The question is which of 8 tin vacancies reaches a defect formation energy of 2.3 eV, with a tolerance of 0.3 eV. Candidates are calculated individually with PET-OMat-S in UPET.

The outward shift of the neighbours of each candidate is known from earlier calculations and is listed below.

| candidate | crystal structure | defect | mean outward shift of neighbours (Å) |
|---|---|---|---|
| Fe3Sn | Fm-3m | Sn vacancy, cell of 31 atoms | -0.510 |
| Cd2GeSnO6 | R3 | Sn vacancy, cell of 39 atoms | 0.129 |
| Co3Sn2S2 | R-3m | Sn vacancy (8-fold site), cell of 27 atoms | 0.085 |
| Nb6SnPb | Pm-3 | Sn vacancy, cell of 31 atoms | -0.103 |
| Mg2SiSnN4 | I-4 | Sn vacancy, cell of 31 atoms | 0.232 |
| HfSnO4 | Cmmm | Sn vacancy, cell of 23 atoms | 0.206 |
| SnSiO4 | Cmmm | Sn vacancy, −1.5% biaxial strain in the (010) plane, cell of 23 atoms | 0.006 |
| LuNi4Sn | F-43m | Sn vacancy, cell of 23 atoms | -0.020 |

Earlier results for tin vacancies show that those with a larger outward shift of the neighbours mostly have a higher defect formation energy. This guides the choice of the next candidate. For the first candidate, the Sn vacancy in Fe3Sn, the defect formation energy comes out as 0.3 eV. The value falls short of the target, so the search moves to a larger outward shift of the neighbours. The Sn vacancy in LuNi4Sn, at -0.020 Å, gives 1.5 eV. The result is too low, so the next candidate has a larger outward shift of the neighbours: the Sn vacancy in SnSiO4, at 0.006 Å. It gives 8.2 eV. No remaining candidate has an outward shift of the neighbours between -0.020 Å and 0.006 Å, which is where the results and the search rule place the wanted crystal. The search therefore ends without a match after three runs. Of the crystals computed, the Sn vacancy in LuNi4Sn came closest, with 1.5 eV.